At which share of As replaced by P does the density of Al2SbAs (P3m1) reach 3.5 g/cm³, within 0.1 g/cm³? This is answered by calculations with r2SCAN in the unnamed code. Within this protocol, a run can be made at each of 0, 33.3, 66.7 and 100 %, and at no setting outside this list.

At 66.7 %, the starting point, the calculation gives 3.7 g/cm³. The value is too high so far. To learn how it responds, the next run is at 33.3 %, giving 3.8 g/cm³. This went the wrong way. A run on the opposite side, at 100 %, gives 3.5 g/cm³. The deviation from the target is now within the tolerance. The search therefore ends after three runs.